Question: at which pressure does the Poisson's ratio of SiC (zinc blende) reach 0.1659, within 0.0010? Calculations with PBE in VASP are used to find out. Runs can be done only at 0, 2, 4 and 8 GPa.

Beginning with 0 GPa, the value comes out at 0.1598.

First run used the outermost setting, and the value was too low. That leaves settings on one side only. Next: 2 GPa, which gives 0.1665.

That is within the tolerance of the target, so the search stops here.